Calculations with VASP at the PBE level were carried out candidate by candidate to find which of 17 crystals of space group I-4 has a band gap of 1.34 eV within 0.10 eV. The mean atomic mass of each candidate, which was already known, is listed in the following table.

| candidate | mean atomic mass (u) |
|---|---|
| ZrGeSn2O8 | 44 |
| Al2CuAgSe4 | 68 |
| Si5GeN8 | 23 |
| AlIn4As5 | 86 |
| Ti5SiN8 | 27 |
| Ga2HgSe4 | 94 |
| Zr2HfNbO8 | 48 |
| CrAgMoBiO8 | 49 |
| VZn2InAs4 | 75 |
| ZnGaInTe4 | 109 |
| AlGaAg2S4 | 55 |
| ScTaGe2O8 | 42 |
| InGe2BiP4 | 74 |
| TaOsSb2O8 | 62 |
| KLi2AgF4 | 30 |
| AlPO4 | 20 |
| Li2CdSiS4 | 35 |

The choice among the candidates is guided by earlier results for crystals of space group I-4, in which a higher mean atomic mass mostly came with a smaller band gap.

Calculated first, Ga2HgSe4 has a band gap of 0.90 eV.

With the result below the target, we turned to AlIn4As5, whose mean atomic mass of 86 u is lower, and found 0.00 eV.

The result for AlIn4As5 runs counter to the rule of thumb and lies further from the target, so the mean atomic mass does not settle the matter by itself. Being too low, this led us to a candidate with a lower mean atomic mass, namely TaOsSb2O8 (62 u), for which the calculation gives 0.00 eV.

As the result is too low, ScTaGe2O8 was taken next because of its lower mean atomic mass, 42 u, and it gives 3.39 eV.

On a linear estimate, the target should be met at a mean atomic mass near 54 u. AlGaAg2S4, with a mean atomic mass of 55 u, is the nearest of the remaining crystals and gives 1.40 eV.

As this value agrees with 1.34 eV within the tolerance, this is the crystal sought, and the search ends here.